For CdSe (wurtzite), the aim is to locate the biaxial strain in the (0001) plane at which the density equals 5.747 g/cm³ within 0.010 g/cm³. The runs below were done with PBE+D3(BJ) in GPAW 26.7.0. Calculations for this entry are available only at -2.4, -1.2, 0, +1.2 and +2.4 %.

The search begins at −1.2 %, where the result is 5.668 g/cm³. So far the result is too low. It is known that stretching a crystal usually lowers its density, so −2.4 % is the natural next step, and it gives 5.745 g/cm³. The value is close enough to the target of 5.747 g/cm³, which ends the search after two runs.